The question here is at which biaxial strain in the (110) plane the strain normal to the plane of ScMn5Sn2C2 (I4/mmm) reaches 1.47 %, within 0.20 %. I answer it with calculations using PBE in Quantum ESPRESSO 7.5. The setup allows runs at -1.5, -0.75, +0.75 and +1.5 %, with no settings in between or beyond these.

The run at -1.5 % comes out at 1.83 %. The value so far is too high. Since a crystal that is stretched in a plane usually gets thinner across it, the next run moves to +0.75 %, which gives -0.92 %. The results at -1.5 % and +0.75 % bracket the target. A run at -0.75 %, between the two, gives 0.98 %. Between -1.5 % and -0.75 % the result passes the target of 1.47 %, but neither of these two neighbouring settings lands within the tolerance. The nearest result is 1.83 %, from -1.5 %. A straight-line estimate puts the target at about -1.18 %.